Searching crystals of three elements for a chosen maximum zone-centre phonon frequency without LO shift

Here we look for a crystal with a maximum zone-centre phonon frequency without LO shift of 344.2 cm⁻¹, within 30.0 cm⁻¹, among 15 crystals of three elements. One candidate at a time is calculated with revPBE using SIESTA.

Before we start, let's look at the mean nearest-neighbour distance of each candidate, as found in earlier calculations.

```json
[
  {"candidate": "CdPbSe2", "structure": "R-3m", "mean nearest-neighbour distance (Å)": 2.979},
  {"candidate": "Al2CdPd", "structure": "Heusler", "mean nearest-neighbour distance (Å)": 2.821},
  {"candidate": "HfSiO4", "structure": "Cmmm", "mean nearest-neighbour distance (Å)": 1.874},
  {"candidate": "Ta3AlC", "structure": "Pm-3m", "mean nearest-neighbour distance (Å)": 2.329},
  {"candidate": "Al2NiRh", "structure": "P4/mmm", "mean nearest-neighbour distance (Å)": 2.548},
  {"candidate": "Hf2SN2", "structure": "P6_3/mmc", "mean nearest-neighbour distance (Å)": 2.272},
  {"candidate": "KNbO3", "structure": "R3m", "mean nearest-neighbour distance (Å)": 2.079},
  {"candidate": "VGaC2", "structure": "P6_3mc", "mean nearest-neighbour distance (Å)": 1.931},
  {"candidate": "MgSnP2", "structure": "P3m1", "mean nearest-neighbour distance (Å)": 2.538},
  {"candidate": "ZnSiN2", "structure": "P3m1", "mean nearest-neighbour distance (Å)": 1.802},
  {"candidate": "TiTaC2", "structure": "P4/mmm", "mean nearest-neighbour distance (Å)": 2.211},
  {"candidate": "ZnSnN2", "structure": "P3m1", "mean nearest-neighbour distance (Å)": 2.088},
  {"candidate": "NiPdSi", "structure": "P6_3/mmc", "mean nearest-neighbour distance (Å)": 2.454},
  {"candidate": "ScGaO3", "structure": "cubic perovskite", "mean nearest-neighbour distance (Å)": 2.220},
  {"candidate": "Co2NiS4", "structure": "C2/m", "mean nearest-neighbour distance (Å)": 2.271}
]
```

Among crystals of three elements, those with a larger mean nearest-neighbour distance have mostly shown a lower maximum zone-centre phonon frequency without LO shift in earlier results. That rule guides the choice here. Starting with ZnSnN2, the calculation yields 587.1 cm⁻¹. Because the result is too high, we choose NiPdSi, whose mean nearest-neighbour distance of 2.454 Å is larger. Its result is 353.0 cm⁻¹. This is the crystal we were looking for, so the search is finished.